On the choice of biaxial strain in the (0001) plane that gives CuCl (wurtzite) a desired density

We ask what biaxial strain in the (0001) plane brings the density of CuCl (wurtzite) to 3.97 g/cm³, allowing a deviation of 0.01 g/cm³. The answer is sought through calculations with GFN1-xTB in tblite. The calculations, however, can be carried out only at the settings -1, 0, +1 and +2 %, and the answer must therefore be sought among these values.

We begin at 0 %, where the calculation gives 3.93 g/cm³.

It is known that stretching a crystal usually lowers its density. With the current value too low, this fixes the side on which the search must continue, and the run with -1 % returned 3.97 g/cm³. The result falls within the tolerance of the target, and the search is complete after two runs.